The aim is to find, among 10 films with (11-20) faces, one with an ionisation energy of 5.64 eV, give or take 0.03 eV. Candidates are calculated one by one with BLYP in VASP. Structure relaxation was done separately, with PBE, ahead of the calculations reported here.

For every candidate, earlier calculations provide the band gap, listed below.

| candidate | crystal structure | film | band gap (eV) |
|---|---|---|---|
| MgZnO2(11-20) | P3m1 | 9.9 Å | 2.1 |
| MgSnAs2(11-20) | R3m | 8.6 Å | 0.6 |
| CdPbTe2(11-20) | R-3m | 9.0 Å | 0.7 |
| GaCuAsBr(11-20) | R3m | 8.1 Å | 1.3 |
| SiGe5(11-20) | P3m1 | 8.1 Å, H-capped | 1.0 |
| InAuTe2(11-20) | R3m | 9.3 Å | 0.7 |
| SnPbTe2(11-20) | R-3m | 9.2 Å | 0.8 |
| Pb5SeS4(11-20) | R-3m | 4.3 Å | 1.7 |
| CaCd2As2(11-20) | P-3m1 | 8.9 Å | 0.4 |
| CdTe(11-20) | wurtzite | 11.7 Å | 1.4 |

In earlier results for films with (11-20) faces, a higher ionisation energy mostly came with a larger band gap, so the band gap serves as a guide.

For the first candidate, Pb5SeS4(11-20), the calculated ionisation energy is 4.59 eV. Below target. Next is MgZnO2(11-20), chosen for its larger band gap (2.1 eV), and it gives 5.63 eV. This crystal fits the target, and the search ends here.